At which biaxial strain in the (100) plane does the mean nearest-neighbour distance of In2SbAs (P-4m2) reach 2.662 Å, within 0.001 Å? We answer this with LDA calculations in CP2K 2026.2. Only the settings -2.25, -1.5, -0.75 and 0 % are available, so the search is limited to these values.

At 0 %, the first result is 2.682 Å. The current value is too high. From physics, stretching a crystal usually moves its atoms apart. That points us to -0.75 %, and the run gives 2.672 Å. The linear estimate from the last two runs puts the target near -1.50 %. We run at -1.5 %, the closest setting available, and get 2.662 Å. That is within the tolerance, and the search ends after three runs.